We look for the share of O replaced by S at which the mean nearest-neighbour distance of CaIrO3 (Cmcm) reaches 2.197 Å, within 0.030 Å, using PBE in VASP 6.6.1. We can run at 0, 16.7, 66.7, 83.3 and 100 % only.

Starting at 66.7 %, the calculation yields 2.277 Å. The value is above the target. With only one point, the direction is unclear, so we try 0 % and get 2.090 Å.

Linearly, the last two runs point to about 38 %. Running at 16.7 %, the nearest available, yields 2.142 Å. The search ends without a match. Between the neighbouring settings 16.7 % and 66.7 % the results bracket 2.197 Å, but both miss the tolerance. 16.7 % comes closest at 2.142 Å. Interpolating linearly, the target would be reached at about 37 %.

The following table gives each run in turn, from first to last.

```
share replaced (%)  mean nearest-neighbour distance (Å)
66.7                                              2.277
0                                                 2.090
16.7                                              2.142
```